## Search over volume per atom for a target band gap in BN (rock salt)

We look for the volume per atom that gives BN (rock salt) a band gap of 1.7 eV, to within 0.1 eV, using r2SCAN in VASP. The setup allows runs at 4.647, 5.161, 5.481 and 5.641 Å³ and at no other settings.

The run at 4.647 Å³ gives 2.5 eV.

The first run sits at an end of the available settings and comes out too high. That leaves settings on one side only. Next is 5.161 Å³, which gives 1.7 eV.

That is within the tolerance. The search takes two runs in total.